Searching among crystals of space group C2/m for a chosen density

Here, 11 crystals of space group C2/m are candidates for a density of 5.8 g/cm³, with a tolerance of 0.3 g/cm³. Their densities are calculated singly with PBEsol, run in Quantum ESPRESSO, until one fits. The candidates are listed below together with their mean atomic mass, which is known beforehand.

| candidate | mean atomic mass (u) |
|---|---|
| Ta4Ru2N3 | 108 |
| TiNbN2 | 42 |
| Sr2HfRuO6 | 55 |
| Zr2TiTaO8 | 45 |
| ZrHf3N4 | 85 |
| AlCo2CuO4 | 34 |
| Ti4CN3 | 31 |
| Mg2SiGeO6 | 25 |
| ZrTi6N7 | 34 |
| Zr6CN5 | 52 |
| Mg2MnB6 | 19 |

Among crystals of space group C2/m, previous calculations indicate that a higher mean atomic mass usually goes with a higher density. This trend informs which candidate to examine next.

The search starts with Sr2HfRuO6, which gives 7.2 g/cm³. With the value above the target, TiNbN2 is chosen for its lower mean atomic mass of 42 u. Its result is 7.1 g/cm³. The result exceeds the target, and the search turns to a lower mean atomic mass. The choice is Ti4CN3, at 31 u, which yields 5.4 g/cm³. Since the value is too low, the next candidate should have a higher mean atomic mass. AlCo2CuO4, with 34 u, gives 5.7 g/cm³. This is the crystal the search was meant to find, and it took four runs to reach it.